We seek a crystal among 14 crystals of space group P3m1 with a volume per atom of 27.6 Å³, within 0.7 Å³. The volume per atom is computed for one candidate at a time. The calculations use PBEsol in GPAW. For every candidate, the mean atomic mass is already known. It is listed below.

```
candidate,mean atomic mass (u)
B3Sb2As,58.48
YAlN2,35.98
InAlN2,42.45
TaV2SiC2,55.82
Si3Ge4C,48.35
Zn5PbS6,60.54
Ge5PbC6,53.53
GeSiC2,31.18
Cd4TeSeS2,90.04
MgCd3Te2Se2,96.83
Co5Ni2Cu,59.45
LiGaTe2,82.97
MgZn2BeTe4,84.31
Zr3Ti3C4,46.53
```

The choice rests on earlier results for crystals of space group P3m1. There, a higher mean atomic mass mostly comes with a larger volume per atom.

The search begins with MgCd3Te2Se2. It gives 30.6 Å³. Too high. The next candidate needs a lower mean atomic mass. We take Cd4TeSeS2, at 90.04 u. The result is 27.6 Å³. That is the crystal we wanted. The search took two runs.